Among 13 crystals of space group F-43m, a crystal with a formation energy of -1.5806 eV/atom (tolerance 0.0900 eV/atom) is sought. Each candidate is calculated separately with PBE in VASP.

For guidance, the previously known mean atomic mass of each candidate is listed.

| candidate | mean atomic mass (u) |
|---|---|
| CaTiSnPbO6 | 51.0 |
| MgAl4CdO8 | 26.6 |
| Cu4SiSnO8 | 37.8 |
| MgSc2N2F2 | 25.7 |
| LiInCdNi | 73.2 |
| Dy4CrCd | 135.7 |
| MgZnIn4N4F4 | 48.6 |
| BaLiBiTeO6 | 57.7 |
| CsKLaAgCl6 | 63.1 |
| K2MgZrO4 | 32.2 |
| Nd4InNi | 125.1 |
| NaLaMgMoO6 | 37.8 |
| ZrHfW4 | 167.5 |

Selection rule, valid for crystals of space group F-43m: a higher mean atomic mass mostly indicates a higher formation energy, according to earlier results.

1. Candidate 1: NaLaMgMoO6. Calculated formation energy: -2.5119 eV/atom.
2. To raise the result, LiInCdNi is chosen, whose mean atomic mass is higher (73.2 u). Its value is -0.2105 eV/atom.
3. Joining the last two results by a straight line gives a mean atomic mass of about 52.1 u for the target. The closest candidate left is CaTiSnPbO6, at 51.0 u, which yields -2.2229 eV/atom.
4. The two most recent results, on a straight line, reach the target at a mean atomic mass of approximately 58.1 u. Calculated next: BaLiBiTeO6 (57.7 u), with -1.6213 eV/atom.

This is the crystal that was looked for. No further candidates are examined.